Among 10 crystals of space group Cm, which one reaches a formation energy of −0.96 eV/atom within 0.06 eV/atom? The formation energy is calculated for a single candidate at a time, using PBEsol in VASP. The table below gives the volume per atom for each candidate, as obtained in earlier calculations.

```
candidate,volume per atom (Å³)
Zr4HfV2N7,10.9
BaAg2GeSe3S,25.1
Si7Pb9,30.7
Zr2HfMoC4,12.5
CaMg2ZnCd2O6,14.1
TiSn3Te3SeS4,26.2
Ti2Nb2MoN5,9.9
TaNb3AsP3,15.9
Cd2Hg6SeS7,25.8
Al3InAs4,24.1
```

Within crystals of space group Cm, earlier results show the volumes per atom and formation energies mostly rising together, with a larger volume per atom usually meaning a higher formation energy. This is what guides our choice.

1. For the first candidate, CaMg2ZnCd2O6, the calculation gives −1.95 eV/atom.
2. Too low, so we move to a larger volume per atom and try Al3InAs4 (24.1 Å³). Its result is −0.36 eV/atom.
3. The value is too high. TaNb3AsP3 has a smaller volume per atom, namely 15.9 Å³, so it comes next, giving −0.99 eV/atom.

With this result inside the tolerance, the search has found its crystal after three runs.